A worked search through crystals of space group R-3m for a given maximum zone-centre phonon frequency without LO shift

Among 10 crystals of space group R-3m, the one with a maximum zone-centre phonon frequency without LO shift of 337.2 cm⁻¹ is to be found, to within 20.0 cm⁻¹. The candidates are calculated one at a time in VASP 6.6.1 with r2SCAN.

The mean nearest-neighbour distance of each candidate is known from earlier calculations and is listed in the following table.

```
candidate  mean nearest-neighbour distance (Å)
CoPtO2                                   1.924
Pb2SeS                                   3.020
InCuO2                                   1.924
CsBiTe2                                  3.345
Mg2SeS                                   2.648
CdPbSe2                                  2.921
TlAsS2                                   2.739
CsBiF4                                   2.429
ScTlSe2                                  2.872
KGdO2                                    2.460
```

From earlier results it is known that, for crystals of space group R-3m, the maximum zone-centre phonon frequency without LO shift is mostly lower when the mean nearest-neighbour distance is larger. This rule, which is limited to crystals of space group R-3m, is followed here. First, TlAsS2 is calculated, and a value of 265.0 cm⁻¹ is found. A smaller mean nearest-neighbour distance should bring the value up, so Mg2SeS is chosen, with 2.648 Å. Its result is 350.9 cm⁻¹. The target, 337.2 cm⁻¹, is met within the tolerance, so the search ends with this crystal after two runs.